We look among 9 crystals of space group P-6 for one with a density of states near the Fermi level of 0.67 states/eV per atom, within 0.02 states/eV per atom. Each candidate is calculated separately with r2SCAN in GPAW 26.7.0. The crystal structures had been relaxed with PBEsol before these calculations. The table lists the mean atomic mass of the candidates, which is known in advance.

```
candidate    mean atomic mass (u)
Cr6SiSnB                    52.18
Zr6SiSnB                    78.33
Hf6SiSnB                   136.50
Ru6SiGe2                    86.64
Ti6SiSnB                    49.42
Sc6SiSnB                    47.48
TaWMoP3                     92.28
Ti3Co3SiGe2                 54.86
TaNbMoP3                    77.12
```

For crystals of space group P-6, earlier results suggest a simple rule: a higher mean atomic mass usually means a lower density of states near the Fermi level. We let this rule steer the search.

Our first candidate, TaWMoP3, gives 0.30 states/eV per atom. The result is below target, so Ti3Co3SiGe2, with a lower mean atomic mass of 54.86 u, is next. It gives 0.68 states/eV per atom. This is the crystal that meets the target of 0.67 states/eV per atom, so the search is complete.